Among 11 crystals with the zinc-blende structure, one with an elastic constant C44 of 67.4 GPa, within 2.0 GPa, is sought. Candidates are calculated one at a time with PET-OMat-S in UPET.

The following table gives, for each candidate, the volume per atom obtained in earlier calculations.

```
candidate  volume per atom (Å³)
CuBr                     23.178
MgO                      12.288
ZnS                      20.206
TaC                      14.130
MgSe                     26.986
CdSe                     29.899
MgS                      23.102
HfC                      15.956
HgSe                     30.821
ZnSe                     23.636
InAs                     29.683
```

Earlier results for crystals with the zinc-blende structure show that those with a larger volume per atom mostly have a lower elastic constant C44. The choice of candidate follows this rule.

The first candidate is ZnS, with an elastic constant C44 of 46.4 GPa. This result is too low, so a crystal with a smaller volume per atom is taken next: TaC, with a volume per atom of 14.130 Å³. It gives 67.1 GPa. The result meets the target of 67.4 GPa within the tolerance, so this is the crystal sought.